# Finding the biaxial strain in the (0001) plane that gives Ga2BAs3 (P3m1) a target mean nearest-neighbour distance

We search for the biaxial strain in the (0001) plane that sets the mean nearest-neighbour distance of Ga2BAs3 (P3m1) to 2.306 Å within 0.001 Å. Each run uses MACE-MPA-0 in MACE. Calculations are available only at -1, 0, +1 and +2 %.

We start at +2 %. This gives 2.315 Å. The current result is too high. It is known that stretching a crystal usually moves its atoms apart. This points to +1 %, which yields 2.306 Å. The target, 2.306 Å, is thus met within the tolerance. In total the search took two runs.